The question addressed here is which strain along [010] under uniaxial stress yields a density of 12.807 g/cm³ for FeCoNiPt (Pmmm), within 0.005 g/cm³. It is answered by PBEsol calculations in VASP. Only the settings -1.5, -0.75, 0, +0.75 and +1.5 % could be sampled in the runs.

The initial run is performed at 0 % and gives 12.848 g/cm³.

Because stretching a crystal usually lowers its density, and the current value is too high, the search was moved to +0.75 %. There, 12.822 g/cm³ was obtained.

The straight line through the two latest values crosses the target at roughly +1.18 %. Accordingly, +1.5 % is chosen as the nearest available setting, and 12.797 g/cm³ is obtained.

Between the neighbouring settings +0.75 % and +1.5 %, the calculated values enclose the target of 12.807 g/cm³, yet neither is close enough to it. Of the two, +1.5 % is closer, giving 12.797 g/cm³. The target is estimated by linear interpolation to be reached near +1.20 %.